This search goes through 10 crystals that contain bismuth looking for an effective hole mass of 0.48 mₑ (tolerance 0.05 mₑ). Each candidate is calculated on its own, using r2SCAN in the unnamed code. Structures come from an earlier relaxation with PBE. Earlier calculations give the band gap for all candidates, collected in this table.

```
candidate,band gap (eV)
Ca2TaBiO6 (I4/m),2.9
Cs4TaBiCl12 (R-3m),1.3
KHf2BiO6 (C2/m),3.4
Mg6BiSbAs2 (Ama2),0.8
Bi2Sb2Te5Se (Cm),0.6
SrPbBi4O8 (Amm2),1.3
CsBi (P2_1/c),0.5
Na2AgBi3S6 (C2/m),1.2
Y2Ni2BiSb (R3m),0.3
MgSnBi2O6 (Cm),3.2
```

In earlier results for crystals that contain bismuth, those with a larger band gap mostly showed a larger effective hole mass. So we lean on the band gap when choosing. Starting with Mg6BiSbAs2: 0.27 mₑ. Too low, so we chose Cs4TaBiCl12, with a larger band gap of 1.3 eV. It gives 3.26 mₑ. The last result is above the target, so the search moves to a smaller band gap. Na2AgBi3S6, with 1.2 eV, gives 0.51 mₑ. This is the crystal we were looking for, found after three runs.